At which biaxial strain in the (001) plane does the in-plane stress of BaMnSb2 (I4/mmm) reach -1.6 GPa, within 0.1 GPa? This is answered with MACE-MPA-0 calculations in MACE. The available settings are -2.4, -1.2, +1.2 and +2.4 %. Runs at other values are not possible.

We start at +2.4 % and obtain 1.3 GPa. Current value: too high. Because more stretching needs more tensile stress, the search moves toward +1.2 %. Result: 0.7 GPa. A linear estimate through the two latest runs points to about -3.4 %. Taking the nearest setting, -2.4 %, we obtain -1.6 GPa. The run at -2.4 % gives -1.6 GPa, close enough to -1.6 GPa. The search is finished after three runs.

The following table sets out each of these runs in the order in which it was made.

| strain (%) | in-plane stress (GPa) |
|---|---|
| 2.4 | 1.3 |
| 1.2 | 0.7 |
| -2.4 | -1.6 |